Let's find, for Ba2ZnMoO6 (Fm-3m), the pressure at which the volume per atom is 13.235 Å³, allowing 0.060 Å³ either way. The calculations are done with PET-MAD-S 1.6+D3(BJ) in UPET 0.3.1. Our options for the calculation are 0, 4, 8, 12 and 16 GPa. Any answer has to be one of these.

Our first run is at 4 GPa, and it returns 12.848 Å³.

We are too low at this point. The physics helps here: pressure lowers the volume per atom. So we move to 0 GPa, and that gives 13.197 Å³.

That is within the tolerance, so we stop.